# The density of In2PI (R3m) as a function of pressure

At which pressure does the density of In2PI (R3m) come to 5.01 g/cm³, within 0.02 g/cm³? I answered this with PBE+D3(BJ) calculations in GPAW 26.7.0. The available settings are 0, 0.5, 1 and 2 GPa. No runs are possible between or beyond these values.

I began with a run at 0 GPa and got 4.80 g/cm³. The value so far is too low. Since pressure raises the density, I moved to 0.5 GPa, which gave 4.91 g/cm³. A straight line through the last two runs reaches the target at about 0.95 GPa. The nearest setting available is 1 GPa, and it gave 5.01 g/cm³. Since this lies within the tolerance, no further runs were needed. The search took three runs in total.

Here is the complete list of runs, in the sequence in which I made them:

| pressure (GPa) | density (g/cm³) |
|---|---|
| 0 | 4.80 |
| 0.5 | 4.91 |
| 1 | 5.01 |